The task was to find which of 14 crystals that contain yttrium had a shear modulus of 74.0 GPa, within 3.0 GPa. The shear modulus was calculated with PET-MAD-S 1.6 in UPET for one candidate at a time. The table below gives the mean nearest-neighbour distance for each candidate, taken from calculations made earlier.

```
candidate     structure  mean nearest-neighbour distance (Å)
YSc3GaN5            R3m                               2.2404
Y4Te2Se            R-3m                               3.0003
LaY2Cd3           P-3m1                               3.2304
KYCdN2            P-4m2                               2.4647
Y4Al4SiGe3         Amm2                               2.7657
YIn2N3             Cmcm                               2.2018
YNi2Si2          I4/mmm                               2.4363
Y3BiCl12          Im-3m                               2.6338
LiY6Al            P-6m2                               3.3242
YVCu2Si4           P4mm                               2.5007
Y3GaP4            Pm-3m                               2.8095
Y2ScInN4             Cm                               2.3177
YAgS2              R-3m                               2.7681
YP          zinc blende                               2.7226
```

We used a trend seen in earlier results for crystals that contain yttrium: a larger mean nearest-neighbour distance mostly went with a lower shear modulus.

The first candidate was KYCdN2, whose shear modulus came out at 20.4 GPa. Since the value was too low, the next candidate had a smaller mean nearest-neighbour distance. This was YSc3GaN5, with a mean nearest-neighbour distance of 2.2404 Å, and it gave 117.7 GPa. The last two results, joined by a straight line, suggested a mean nearest-neighbour distance of about 2.3411 Å. The next run was therefore for Y2ScInN4, at 2.3177 Å, and gave 101.0 GPa. A straight line through the last two results put the target at a mean nearest-neighbour distance of about 2.4427 Å. Of the candidates left, YNi2Si2 came nearest, at 2.4363 Å, and it gave 72.9 GPa. This was the crystal in question, found after four runs.